At what biaxial strain in the (110) plane is the mean nearest-neighbour distance of Ba2ZrSnO6 (P4/mmm) equal to 2.2055 Å, within 0.0020 Å? We settle this with PBEsol calculations in VASP. In this set of calculations, runs are possible at -2.4, -1.2, 0, +1.2 and +2.4 % and nowhere in between.

We start at 0 % and get 2.2421 Å. The current value is too high. From physics, stretching a crystal usually moves its atoms apart, so the search moves on to -1.2 %. The result is 2.2252 Å. Going by a straight line through the two latest runs, the target sits at about -2.6 %. We run at -2.4 % and obtain 2.2064 Å. This is within the tolerance, and no further runs are needed.